## Pressure needed to reach a target lattice parameter a for Al5Cu (Pmmn)

Goal: find the pressure at which Al5Cu (Pmmn) has a lattice parameter a of 2.770 Å within 0.002 Å, using PET-OMat-S calculations in UPET 0.3.1. At settings other than 0, 1.5, 3 and 4.5 GPa, no runs can be done.

At 0 GPa, the first run gives 2.793 Å.

The value so far is too high. Since pressure usually shortens the lattice parameters, the next run moves to 1.5 GPa, which gives 2.783 Å.

By a linear estimate, the target lies at about 3.4 GPa. Running at the nearest setting, 3 GPa, yields 2.771 Å.

This falls within the tolerance, so the search for 2.770 Å ends with three runs.

The table gives every run in order of execution.

```
pressure (GPa)	a (Å)
0	2.793
1.5	2.783
3	2.771
```